The question here is which of 10 cadmium-doped crystals has a substitution energy of 3.170 eV, within 0.100 eV, where the substitution energy is calculated with PBEsol in VASP one candidate at a time. The table below collects the distance to the site's neighbours for every candidate, taken from earlier calculations.

```json
[
  {"candidate": "SnP", "crystal structure": "rock salt", "defect": "Cd-doped, cell of 32 atoms", "mean distance to neighbours (Å)": 2.7570},
  {"candidate": "InCu3O2", "crystal structure": "R-3m", "defect": "Cd-doped, cell of 24 atoms", "mean distance to neighbours (Å)": 2.4114},
  {"candidate": "AlGaIn2O6", "crystal structure": "P-6m2", "defect": "Cd-doped, cell of 30 atoms", "mean distance to neighbours (Å)": 2.2657},
  {"candidate": "Al4Ag3", "crystal structure": "I4/mmm", "defect": "Cd-doped, cell of 35 atoms", "mean distance to neighbours (Å)": 2.8738},
  {"candidate": "AlB2", "crystal structure": "P6/mmm", "defect": "Cd-doped, cell of 24 atoms", "mean distance to neighbours (Å)": 2.4803},
  {"candidate": "Al2SiO5", "crystal structure": "P-1", "defect": "Cd-doped, cell of 32 atoms", "mean distance to neighbours (Å)": 2.1570},
  {"candidate": "TlMo3Te3", "crystal structure": "P6_3/m", "defect": "Cd-doped, cell of 28 atoms", "mean distance to neighbours (Å)": 3.5062},
  {"candidate": "TiAl6W", "crystal structure": "C2/m", "defect": "Cd-doped, cell of 24 atoms", "mean distance to neighbours (Å)": 2.8263},
  {"candidate": "Mg3TeSeS", "crystal structure": "P3m1", "defect": "Cd-doped, cell of 24 atoms", "mean distance to neighbours (Å)": 2.6174},
  {"candidate": "TlCu2Te2", "crystal structure": "I4/mmm", "defect": "Cd-doped, cell of 25 atoms", "mean distance to neighbours (Å)": 2.8456}
]
```

For cadmium-doped crystals, earlier results suggest that the distance to the site's neighbours and the substitution energy mostly move in opposite directions, so those with a larger distance to the site's neighbours tend to have a lower substitution energy. This guides the choice.

1. Starting with Cd-doped InCu3O2, the substitution energy is 0.447 eV.
2. Below target. A candidate with a smaller distance to the site's neighbours is taken: Cd-doped Al2SiO5, distance to the site's neighbours = 2.1570 Å, giving 7.712 eV.
3. From a straight line through the previous two points, the target should correspond to a distance to the site's neighbours near 2.3160 Å. Cd-doped AlGaIn2O6, with 2.2657 Å, is the closest candidate left and comes out at 3.045 eV.

The search ends here without a match. Going by the results so far and the rule that guided the search, the crystal we are after should have a distance to the site's neighbours between 2.1570 Å and 2.2657 Å, but none of the candidates we have not yet tried falls in that range. The closest result came from Cd-doped AlGaIn2O6, at 3.045 eV.